To find a crystal among 10 crystals that contain platinum with a density of states near the Fermi level of 0.30 states/eV per atom (within 0.02 states/eV per atom), candidates were calculated one after another at the r2SCAN+rVV10 level using the unnamed plane-wave code.

The mean nearest-neighbour distance of each candidate is known from earlier calculations and is listed in the following table.

| candidate | mean nearest-neighbour distance (Å) |
|---|---|
| PtRu5 (P-6m2) | 2.6171 |
| NiPtSiGe (P2_1/m) | 2.3605 |
| ThPt2 (cubic Laves) | 2.9048 |
| Al3NiCuPt (Amm2) | 2.5050 |
| PtWS4 (P2/m) | 2.3998 |
| PtSnTe4 (P-3m1) | 2.8387 |
| Fe2NiPt5 (I4/mmm) | 2.6959 |
| PtMoSeS3 (Pm) | 2.3885 |
| Ni3PtSi3Ge (Pm) | 2.3134 |
| MnFe3Pd2Pt2 (Pmmm) | 2.6569 |

Since earlier results for crystals that contain platinum show that a larger mean nearest-neighbour distance mostly goes with a higher density of states near the Fermi level, the candidates are chosen with this in mind.

The first candidate is Fe2NiPt5, with a calculated density of states near the Fermi level of 0.64 states/eV per atom. With the result above the target, we turned to PtMoSeS3, whose mean nearest-neighbour distance of 2.3885 Å is smaller, and found 0.19 states/eV per atom. On a linear estimate from the two most recent results, the target corresponds to a mean nearest-neighbour distance near 2.4636 Å. The closest remaining candidate is Al3NiCuPt, at 2.5050 Å. Its result is 0.30 states/eV per atom. Since this lies within the tolerance, this crystal is the one that was looked for, and three runs were needed in all.